At which biaxial strain in the (001) plane does the volume per atom of La2AlGaO6 (C2/m) reach 11.811 Å³, within 0.010 Å³? Calculations with SevenNet-0 in SevenNet 0.13.0 answer this. Calculations are available only at the following settings: -0.5, 0, +0.5 and +1 %.

The first run, at 0 %, gives 11.655 Å³.

The value so far is too low. Since stretching a crystal usually gives it more volume, the next setting lies on the side that corrects this, and it is +1 %. It gives 11.807 Å³.

With this result inside the tolerance, the search is complete. It took two runs.